This search looks for the pressure at which the volume per atom of TiWN2 (R-3m) hits 9.41 Å³ to within 0.02 Å³, using PBEsol as implemented in VASP. The setup allows runs at 0, 4, 8 and 16 GPa and at nothing in between.

A first calculation at 0 GPa yields 9.63 Å³.

Our last value was too high, and since pressure lowers the volume per atom, we know where to look next. The run at 8 GPa gives 9.42 Å³.

That is within the tolerance, so the search ends here.